Search over strain along [11-20] under uniaxial stress for a target effective hole mass of WMoTe2Se2 (P3m1)

The aim was to find the strain along [11-20] under uniaxial stress at which the effective hole mass of WMoTe2Se2 (P3m1) reached 1.06 mₑ, within 0.01 mₑ. Each run was an RPBE calculation in GPAW 26.7.0. The crystal structures had been relaxed with rev-vdW-DF2 before these calculations. Runs were possible only at -1.5, -0.75, 0, +0.75 and +1.5 %.

The first calculation was done at +0.75 % and gave 1.10 mₑ. The result lay above the target, and a second point was needed to find the direction. At 0 % the value was 1.15 mₑ. The straight line through the two latest points met the target at about +1.35 %. At +1.5 %, the nearest available setting, the result was 1.06 mₑ. That value was close enough to 1.06 mₑ, and the search stopped there, having taken three runs.